**Tuning the density of TiW (P2_1/m) by biaxial strain in the (001) plane**

I searched for the biaxial strain in the (001) plane that gave TiW (P2_1/m) a density of 12.46 g/cm³ within 0.01 g/cm³, calculating each setting with LDA in VASP. I was limited to runs at 0, +0.5, +1 and +1.5 %, so no intermediate settings were tried.

At 0 %, the first result was 12.51 g/cm³. With the result too high, I used the fact that stretching a crystal usually lowers its density to pick the side of the next step. +1 % gave 12.41 g/cm³. From a linear estimate based on the last two runs, the target lay at about +0.50 %. I used +0.5 %, the nearest setting available, and got 12.46 g/cm³. The result was within the tolerance, which ended the search after three runs.

Here are all the runs described above, in the order I ran them:

| strain (%) | density (g/cm³) |
|---|---|
| 0 | 12.51 |
| 1 | 12.41 |
| 0.5 | 12.46 |